The target is an elastic constant C11 of 376.14 GPa, within 10.00 GPa. There are 13 crystals of space group P-6m2 that contain molybdenum to choose from. Each is calculated in turn with MACE-MPA-0 in MACE. We start from known values of the volume per atom. Earlier calculations give them for all candidates, as listed below.

```json
[
  {"candidate": "TaCrMo2N4", "volume per atom (Å³)": 9.948},
  {"candidate": "WMo3N4", "volume per atom (Å³)": 9.929},
  {"candidate": "NbCrMo2N4", "volume per atom (Å³)": 9.893},
  {"candidate": "WMo7N8", "volume per atom (Å³)": 9.936},
  {"candidate": "Ru4WMo3", "volume per atom (Å³)": 14.934},
  {"candidate": "TiCo6Mo", "volume per atom (Å³)": 11.645},
  {"candidate": "Nb4MoC2N3", "volume per atom (Å³)": 10.945},
  {"candidate": "Co4WMo3", "volume per atom (Å³)": 13.173},
  {"candidate": "VCrMo2N4", "volume per atom (Å³)": 9.297},
  {"candidate": "VCo2MoP4", "volume per atom (Å³)": 12.610},
  {"candidate": "Nb2MoCN2", "volume per atom (Å³)": 10.865},
  {"candidate": "CoRe6Mo", "volume per atom (Å³)": 14.575},
  {"candidate": "Zr3MoN4", "volume per atom (Å³)": 11.787}
]
```

Earlier results for crystals of space group P-6m2 that contain molybdenum show a trend. Those with a larger volume per atom mostly have a lower elastic constant C11. We use this to guide the choice.

We start with WMo7N8, which gives 682.18 GPa. This is too high, so the next candidate has a larger volume per atom: CoRe6Mo, with 14.575 Å³. It gives 441.92 GPa. Too high. A crystal with a larger volume per atom is next. Ru4WMo3 has 14.934 Å³ and gives 379.70 GPa. This matches the target of 376.14 GPa. The search stops with this crystal.